## Finding the wanted shear modulus among crystals that contain indium

Which of 12 crystals that contain indium has a shear modulus of 37.57 GPa, within 3.00 GPa? We calculate the shear modulus for one candidate at a time with MACE-MPA-0 in MACE 0.3.16.

Earlier calculations give the mean nearest-neighbour distance for every candidate. These values are collected in the following table.

| candidate | structure | mean nearest-neighbour distance (Å) |
|---|---|---|
| AlIn5As2P4 | P3m1 | 2.55 |
| In2Au2Sn | P-3m1 | 2.86 |
| AlGa3In2AsP5 | Cm | 2.43 |
| AlInO3 | Imma | 1.96 |
| GaIn2SbAs2 | I-4m2 | 2.64 |
| Ga4InP5 | R3m | 2.40 |
| Li2InCu | F-43m | 2.75 |
| Al2In4Sb3As3 | C2 | 2.61 |
| Li4GaIn2As | R-3m | 2.77 |
| InFe2Co4Si | R-3m | 2.38 |
| Al3In3P4N2 | P3m1 | 2.25 |
| Y3Sc2In3O12 | R3 | 2.15 |

Among crystals that contain indium, a larger mean nearest-neighbour distance has mostly gone with a lower shear modulus in earlier results. The search uses this to choose candidates.

First we calculate AlInO3: the shear modulus is 93.54 GPa.

This is too high, so the next candidate has a larger mean nearest-neighbour distance: Al2In4Sb3As3, with 2.61 Å. It gives 21.28 GPa.

The last two results, joined by a straight line, point to a mean nearest-neighbour distance near 2.46 Å. Running AlGa3In2AsP5, whose mean nearest-neighbour distance of 2.43 Å is the nearest among those left, gives 35.74 GPa.

The search ends with this crystal, which meets the target after three runs.